### Refractive index at 589 nm among crystals of space group P1

Given 11 crystals of space group P1, we look for one whose refractive index at 589 nm equals 4.057 within 0.100, calculating candidates one by one with PBEsol in VASP 6.6.1.

From earlier calculations, the candidates have the following band gap:

| candidate | band gap (eV) |
|---|---|
| GaIn3S6 | 1.12 |
| Ga3InS6 | 1.78 |
| Mg2AsP7 | 0.25 |
| K3NaH4S4 | 3.01 |
| AlGa3Te2Se2S2 | 1.68 |
| AlCuS2 | 0.82 |
| Al2Ga3InSb3As3 | 0.00 |
| Al3GaTe2Se2S2 | 1.77 |
| AlGa3In2Sb3As3 | 0.00 |
| KNa3H4S4 | 3.00 |
| CuAsN2 | 0.00 |

Among crystals of space group P1, a larger band gap mostly goes with a lower refractive index at 589 nm, according to earlier results. The search uses this rule.

The first candidate is Al2Ga3InSb3As3. Its refractive index at 589 nm comes out as 4.285. The result exceeds the target. We therefore choose AlCuS2, whose band gap is larger (0.82 eV), and obtain 3.110. Drawing a straight line through the last two points gives a target band gap of about 0.16 eV. The candidate closest to this is Mg2AsP7, with 0.25 eV. It yields 4.080. The condition is satisfied, and the search is complete after three runs.